Among 11 crystals of two elements, we look for one with a maximum zone-centre phonon frequency without LO shift of 403.59 cm⁻¹ within 20.00 cm⁻¹. The maximum zone-centre phonon frequency without LO shift is calculated for one candidate at a time with AM05 in Quantum ESPRESSO.

The volume per atom of each candidate is known from earlier calculations. The values are listed below.

```
candidate    structure  volume per atom (Å³)
ScN          rock salt                11.170
LaSc2      cubic Laves                29.333
InPt3       Cu3Au type                15.853
CdS           wurtzite                25.094
CsCl         CsCl type                35.806
PtO           P4_2/mmc                12.714
AgPt3       Cu3Au type                15.193
GaN          rock salt                 9.397
BN         zinc blende                 5.849
MgTl         CsCl type                23.782
Au2Pb      cubic Laves                20.931
```

Earlier results for crystals of two elements show that those with a larger volume per atom mostly have a lower maximum zone-centre phonon frequency without LO shift. This guides the choice among the candidates.

1. For Au2Pb, the first candidate, the maximum zone-centre phonon frequency without LO shift is 184.77 cm⁻¹.
2. The result is below the target. A smaller volume per atom is chosen next: PtO, with 12.714 Å³, which gives 636.19 cm⁻¹.
3. A straight line through the last two results puts the target at a volume per atom of about 16.948 Å³. Of the remaining candidates, InPt3 comes nearest, with 15.853 Å³. It gives 190.90 cm⁻¹.
4. Drawing a straight line through the last two results gives a volume per atom near 14.354 Å³. AgPt3, with a volume per atom of 15.193 Å³, is the nearest candidate left and yields 207.65 cm⁻¹.

By the search rule and the results so far, the wanted crystal should have a volume per atom from 12.714 Å³ to 15.193 Å³. Among the untried candidates, none has a volume per atom in this range. The search therefore ends here. The closest result is 207.65 cm⁻¹, obtained for AgPt3.